At which isotropic strain does the shortest interatomic distance of TiC (rock salt) reach 2.208 Å, within 0.003 Å? Calculations with r2SCAN in the unnamed code answer this. Each run must use one of the following settings: 0, +0.5, +1, +1.5, +2, +2.5 and +3 %.

The first run, at +1.5 %, gives 2.196 Å. With the value too low, the search moves toward +2.5 % because stretching the lattice lengthens the bonds. That run gives 2.218 Å. The linear estimate from the last two runs is about +2.05 %. The next run uses the nearest available setting, +2 %, and gives 2.207 Å. This is within the tolerance, so the search ends.

All runs from the steps above are collected here in the order of execution.

```
strain (%),shortest distance (Å)
1.5,2.196
2.5,2.218
2,2.207
```